The task: find, among 9 crystals that contain lithium, a crystal whose linear thermal expansion coefficient at 300 K is 14.39 ×10⁻⁶/K within 0.50 ×10⁻⁶/K. We run PBEsol in VASP, one candidate at a time. Here is the bulk modulus of each candidate, as found in earlier calculations.

```
candidate  structure  bulk modulus (GPa)
Li2AlRh        F-43m               87.63
Li8Te3S        Pm-3m               30.30
Li8Se3S        Pm-3m               36.94
KLiSe         P4/nmm               26.22
LiBeAs        P4/nmm               56.55
Li2InRh        F-43m               80.16
LiTl       CsCl type               32.66
Li2GaRh        F-43m               91.53
LiAl           Fd-3m               49.91
```

We can use what is known for crystals that contain lithium. In earlier results, those with a higher bulk modulus mostly had a smaller linear thermal expansion coefficient at 300 K, so that is how we pick.

We start with Li2AlRh: 13.45 ×10⁻⁶/K.

Since that is too low, we choose Li2InRh, with a lower bulk modulus of 80.16 GPa, and obtain 14.31 ×10⁻⁶/K.

So this crystal is the one we were looking for.